Task: find the pressure at which VCuCl2F (P2/m) has a lattice parameter a of 7.939 Å, within 0.008 Å. The runs use r2SCAN in GPAW. The available settings are 0, 1.5, 3, 4.5 and 6 GPa, and no others.

The calculation at 0 GPa comes first. It gives 8.021 Å. So far the value is too high. Since pressure usually shortens the lattice parameters, we move to 3 GPa. The result is 7.938 Å. This is within the tolerance. The search ends.